Finding the share of Ta replaced by V that gives TaS2 (single layer) a chosen film height

Using SevenNet-0 in SevenNet, we look for the share of Ta replaced by V that gives TaS2 (single layer) a film height of 3.119 Å, within 0.008 Å. Only a discrete set of settings can be examined here, namely 0, 33.3, 66.7 and 100 %.

Starting at 66.7 %, we find 3.012 Å. That lies below the target, but from one point we cannot yet tell the direction. A second run at 100 % gives 2.953 Å. Drawing a straight line through the last two results, we expect the target at about 6 %. The closest setting we can use is 0 %. It gives 3.115 Å. The target of 3.119 Å is thus met within the tolerance, and the search ends.